Using MACE-MPA-0 in MACE 0.3.16, we calculate the mean nearest-neighbour distance of 9 crystals of space group C222_1 that contain phosphorus one after the other until one reaches 2.5136 Å within 0.0400 Å.

Before any calculation, we have the mean atomic mass of every candidate, as follows.

```
candidate  mean atomic mass (u)
Ga2InP3                    57.9
Ga3AsP2                    57.7
GaPO4                      27.4
AlGaBP3                    33.4
AlPO4                      20.3
Ga3Sb2P                    80.6
In3As2P                    87.5
AlGa2P3                    43.2
GaIn2P3                    65.4
```

Among crystals of space group C222_1 that contain phosphorus, a higher mean atomic mass mostly goes with a larger mean nearest-neighbour distance, as earlier results show. The search uses this relation to choose its candidates.

We begin with Ga2InP3, which gives 2.4286 Å. Too low a value calls for a higher mean atomic mass. With 80.6 u, Ga3Sb2P fits, and its calculation yields 2.4877 Å. This crystal matches the target 2.5136 Å and ends the search after two runs.